Target: a shear modulus of 110 GPa within 2 GPa. Candidates: 11 crystals with the Heusler structure. Calculations: r2SCAN, the unnamed code, one at a time. The mean nearest-neighbour distance of each candidate is known from earlier calculations:

```
candidate  mean nearest-neighbour distance (Å)
V2FeW                                   2.5653
AlGaCo2                                 2.4529
Ti2NbPt                                 2.7422
LiAl2Rh                                 2.5950
V2FeMo                                  2.5559
InFeCo2                                 2.5721
LiPd2Sn                                 2.7258
AlFeCo2                                 2.4501
Al2CuRh                                 2.5756
GaFeCo2                                 2.4560
FeRu2Sn                                 2.6779
```

In earlier results for crystals with the Heusler structure, the shear modulus is mostly lower where the mean nearest-neighbour distance is larger. This is used to select among the candidates.

First, GaFeCo2. Result: 107 GPa. The result falls short of the target. Next: AlFeCo2, whose mean nearest-neighbour distance is smaller (2.4501 Å). Result: 119 GPa. Too high. Next candidate, larger in mean nearest-neighbour distance: AlGaCo2 (2.4529 Å), with 109 GPa. The result matches the target 110 GPa, so this is the crystal looked for. The search stops after three runs.